The volume per atom of In2AgAu4Sn (Pmm2) is to be brought to 20.674 Å³, within 0.008 Å³, by adjusting the strain along [100] under uniaxial stress. Each setting is calculated with r2SCAN using VASP 6.6.1. Calculations are available only at the following settings: -2.25, -1.5, -0.75 and 0 %.

A first calculation at 0 % gives 20.731 Å³. The next run uses -1.5 % and gives 20.627 Å³. This choice follows from the value so far being too high, since stretching a crystal usually gives it more volume. A linear estimate based on the last two runs gives about -0.82 %. Taking the nearest available setting, -0.75 %, the result is 20.678 Å³. As this falls within the tolerance, the search is complete.